Finding the strain along [111] under uniaxial stress that gives CeO2 (fluorite) a desired band gap

We next determine the strain along [111] under uniaxial stress that gives CeO2 (fluorite) a band gap of 1.34 eV, within 0.01 eV, through a series of optB88-vdW calculations in CP2K. We used structures that had previously been relaxed with PBEsol. Runs are available at -2, -1, 0, +1 and +2 % and at no other settings.

Our first calculation was done at 0 %. It yields 1.38 eV.

The result is above the target, but from one run the direction to take is unclear. A run at -2 % gives 1.47 eV.

Following a straight line through the two most recent runs, we expect the target around +0.9 %. At +1 %, the nearest available setting, we obtain 1.34 eV.

This meets the target of 1.34 eV within the tolerance, which concludes the search.